The task is to find the biaxial strain in the (110) plane at which the in-plane stress of Sr2ZrSnO6 (I4/m) reaches 3.24 GPa, within 0.60 GPa. Each run is a PBE calculation in CP2K. The set of permitted settings is limited to -2, -1, +1 and +2 %.

The initial run is made at -2 % and gives -6.65 GPa.

The current value is too low. Since more stretching needs more tensile stress, the next run uses +1 %, which gives 2.92 GPa. The run at +1 %, with 2.92 GPa, meets the target of 3.24 GPa. In total the search needed two runs.